### Selection by effective electron mass among crystals that contain silicon

Target for this search: an effective electron mass of 0.226 mₑ, within 0.010 mₑ, among 11 crystals that contain silicon. The candidates are calculated one by one with r2SCAN in the unnamed code.

The table below lists the minimum direct gap of the candidates, taken from previous calculations.

```
candidate   structure  minimum direct gap (eV)
Si2GeSnO8        Cmmm                    3.465
HfSi2GeO8       I-4m2                    2.243
HfSi2O6          C222                    5.768
SiO2           P6_222                    6.489
SiO2           P6_322                    6.219
SnSiO4         P6_3mc                    3.760
ZnCuAgSiS4        I-4                    1.538
HfSiGeSnO8       Imm2                    2.763
TiSiC2          P-4m2                    0.820
Si2Ge3Sn        I-4m2                    0.437
SiGeN2O            Cc                    4.506
```

The choice is guided by a trend seen in earlier results for crystals that contain silicon: where the minimum direct gap is larger, the effective electron mass is mostly larger as well. For SiO2 (P6_322), the first candidate, the calculation gave 0.570 mₑ. Too high. Following the rule of thumb, Si2Ge3Sn was chosen next for its smaller minimum direct gap of 0.437 eV, and it gave 0.217 mₑ. The result matches the target of 0.226 mₑ, so this is the crystal that was looked for. The search took two runs.